Exercise: the mean nearest-neighbour distance of WN (WC type) as a function of the shear strain between [11-20] and [0001]

Using SIESTA 5.4.2 and PBE, we search for the shear strain between [11-20] and [0001] at which WN (WC type) reaches a mean nearest-neighbour distance of 2.1744 Å within 0.0020 Å. Calculations are available only at the following settings: 0, +1.8, +3.6 and +5.4 %.

The first run, at 0 %, gives 2.2070 Å.

Here the first result is too high, and it came from an extreme setting. That leaves settings on one side only. Taking +1.8 % next, we obtain 2.1903 Å.

A straight line through the last two runs reaches the target at about +3.5 %. The nearest available setting is +3.6 %, which gives 2.1742 Å.

With this result inside the tolerance, the search ends after three runs.